# Finding the strain along [001] under uniaxial stress that gives GaN (zinc blende) a chosen band gap

The strain along [001] under uniaxial stress is varied for GaN (zinc blende). The aim is a band gap of 2.38 eV, with a tolerance of 0.01 eV. ABINIT computes each run with G0W0@PBE. All structures had been relaxed with PBE before this step. The search is limited to the settings 0, +0.75, +1.5 and +2.25 %.

The first run is at 0 %. It gives 2.42 eV. An extreme setting was tried first. The value there is too high. Only one direction is left open. Setting +0.75 % is run next. It yields 2.38 eV. This matches the target of 2.38 eV within the tolerance. The search ends after two runs.